Let us ask at what share of La replaced by Ca the mean nearest-neighbour distance of La2Sn (P6_3/mmc) equals 3.2825 Å, allowing a tolerance of 0.0030 Å. The answer comes from calculations with PBE, made in the unnamed plane-wave code. For this question the available settings are 0, 25, 50, 75 and 100 %, and the answer must be drawn from among them.

At 25 %, the starting point, the result is 3.3385 Å. The value is too high. Since one run alone does not show which way to go, we make a second at 75 %, which gives 3.2920 Å.

The step was in the right direction but too short. A run further on, at 100 %, gives 3.2806 Å. This is close enough to the target, and no further run is needed. An interpolation between the runs places the exact value of 3.2825 Å at about 95.8 %.

Taken together, the runs just described form the sequence shown in the table below.

```
share replaced (%)  mean nearest-neighbour distance (Å)
25                                               3.3385
75                                               3.2920
100                                              3.2806
```